Which of 8 crystals of space group R3m has a formation energy of -0.5782 eV/atom, within 0.0700 eV/atom? To answer this, the formation energy was calculated one candidate at a time using PBE in VASP.

Since the mean atomic mass is already available for every candidate, it is given in the following table.

| candidate | mean atomic mass (u) |
|---|---|
| Na2ZrAlBO6 | 24.64 |
| Al4GaAs5 | 55.23 |
| Mn2CoAgSb2 | 86.70 |
| ZnBe3Te2S2 | 51.47 |
| MgPtAs2 | 92.31 |
| TiGe2SnO6 | 40.78 |
| Ni3Sn2PCl | 68.56 |
| Zn5Sn2SeS6 | 59.69 |

Earlier results for crystals of space group R3m show that those with a higher mean atomic mass mostly also have a higher formation energy, and this trend was used to guide the choice of candidates.

The first candidate is Mn2CoAgSb2, whose formation energy comes out as 0.0577 eV/atom. The value is above the target, so the search moves to a candidate with a lower mean atomic mass. This is Ni3Sn2PCl, whose mean atomic mass is 68.56 u, and it gives -0.2758 eV/atom. A linear estimate from the last two results places the target near a mean atomic mass of 52.11 u. Among the candidates left, ZnBe3Te2S2 is closest at 51.47 u, and its result is -0.5702 eV/atom. This is close enough to the target of -0.5782 eV/atom, so this crystal is the one that was sought, found after three runs.